Calculations with PBEsol in VASP 6.6.1 were used to determine the thickness of a film with (10-10) faces for which HgTe (wurtzite) reaches an ionisation energy of 4.842 eV, within 0.009 eV. Calculations are available only at 4, 8, 12 and 16 Å, so the answer is limited to these settings.

The search began at 4 Å, where the value is 5.032 eV. With the first run at an extreme setting giving too high a value, there was only one way to go, and 8 Å was run next, giving 4.896 eV. That step went the right way but not far enough, so we moved further to 16 Å, which gives 4.841 eV. The result falls within the tolerance, so no further runs are needed. In total the search took three runs.